Runs with PBEsol in VASP are used to pin down the biaxial strain in the (11-20) plane at which the minimum optical phonon frequency of LiCoO2 (R-3m) equals 251.96 cm⁻¹, to within 0.70 cm⁻¹. Worth bearing in mind that runs are limited to -1.5, -1, -0.5 and 0 %.

The first run, at 0 %, gives 247.15 cm⁻¹. As the opening run used the end-most setting and the result was too low, the search can only go one way from here. -1 % gave 253.28 cm⁻¹. Since the results at -1 % and 0 % bracket the target, we try -0.5 %, which lies between them, and get 249.65 cm⁻¹. Search ends without a match. The target of 251.96 cm⁻¹ falls between the results for -1 % and -0.5 %, adjacent settings, and both miss by more than the tolerance. Best available: -1 %, giving 253.28 cm⁻¹. Linear interpolation puts the target at roughly -0.82 %.